At what pressure does the lattice parameter a of Si6Ge7Pb2C (P3m1) reach 3.8490 Å, within 0.0020 Å? Calculations with MACE-MPA-0 in MACE answer this question. The settings open to calculation are 0, 0.5, 1 and 1.5 GPa.

The search starts at 0 GPa, where the value is 3.8758 Å. The current value is too high. Since pressure usually shortens the lattice parameters, the setting should move accordingly. The next run uses 1 GPa. Its value is 3.8534 Å.

The value moved toward the target without reaching it. We therefore go on to 1.5 GPa, which yields 3.8428 Å. The search therefore finds no suitable setting. The target of 3.8490 Å lies between the results of the adjacent settings 1 GPa and 1.5 GPa. Both lie outside the tolerance. The closer one is 1 GPa, which yields 3.8534 Å. Interpolating linearly between the two gives about 1.21 GPa.